# Searching among crystals that contain indium for a target band gap

Using r2SCAN+rVV10 in VASP, we compute the band gap of 13 crystals that contain indium one by one until a candidate reaches 1.193 eV within 0.100 eV. All calculations use structures that we first relax with r2SCAN.

We list the known mean atomic mass of the candidates below.

| candidate | structure | mean atomic mass (u) |
|---|---|---|
| In4TeSe2S | Cm | 97.11 |
| NaInO2 | I-42d | 42.45 |
| Al4InSb5 | R3m | 83.15 |
| InN | rock salt | 64.41 |
| Sc2InN3 | P-3m1 | 41.13 |
| Ga2In2Sb3As | Pm | 101.16 |
| InTlS2 | I4/mcm | 95.83 |
| In2BSbAs2 | I-4m2 | 85.34 |
| GaIn5N6 | P3m1 | 60.66 |
| Sc6Al3Ga2InN12 | P-1 | 32.21 |
| NaInS2 | I-42d | 50.48 |
| In3Ag3SnSb | Pm | 113.57 |
| CaInBr3 | Pnma | 78.92 |

The choice of candidates follows a trend seen in earlier results for crystals that contain indium. In these, a higher mean atomic mass usually comes with a smaller band gap. Our first calculation, for CaInBr3, gives 2.788 eV. To bring the value down, we move to In3Ag3SnSb, which has a higher mean atomic mass (113.57 u). Its result is 0.000 eV. A straight line through the last two results puts the target at a mean atomic mass of about 98.74 u. Of the remaining candidates, In4TeSe2S comes closest (97.11 u) and gives 0.540 eV. A linear estimate from the last two results places the target near a mean atomic mass of 77.21 u. The nearest remaining candidate, Al4InSb5 with 83.15 u, yields 1.142 eV. The crystal thus meets the target of 1.193 eV, and no further candidate is needed.